Finding a crystal with a specified band gap among crystals that contain zinc

For 12 crystals that contain zinc, the aim is to find one with a band gap of 2.68 eV (tolerance 0.10 eV). The band gap was obtained one candidate at a time, using PBE in GPAW 26.7.0. The structures used were not relaxed with the present method but had been relaxed earlier with PBEsol.

The mean atomic mass is already known for every candidate and is listed below.

\begin{tabular}{lr}
\hline
candidate & mean atomic mass (u) \\
\hline
Zn3CdS4 (Amm2) & 54.6 \\
LiZn (Fd-3m) & 36.2 \\
MgZnSe2 (P3m1) & 61.9 \\
Zn3SeS2 (P3m1) & 56.5 \\
VZn2Au (P4/mmm) & 94.7 \\
Ca2ZnF6 (Immm) & 28.8 \\
Zn4BeCdHg2Te4Se4 (Fmm2) & 100.7 \\
MnZnCd2Te4 (Cm) & 106.9 \\
ZnBeO2 (I-42d) & 26.6 \\
ZnCu2SiS4 (I-4) & 43.6 \\
Zn2SiGeN4 (P2\_1) & 35.9 \\
ZnPt3 (Cu3Au type) & 162.7 \\
\hline
\end{tabular}

For crystals that contain zinc, earlier results show that a higher mean atomic mass mostly goes with a smaller band gap. This was used to guide the choice.

The search begins with MnZnCd2Te4. Its band gap comes out as 0.63 eV.

As the result is below the target, Zn3CdS4 was chosen next for its lower mean atomic mass (54.6 u). This gives 1.88 eV.

The value is too low. A candidate with a lower mean atomic mass, Zn2SiGeN4 at 35.9 u, was calculated next and yields 2.74 eV.

With the target of 2.68 eV matched within tolerance, the search ends at this crystal after three runs.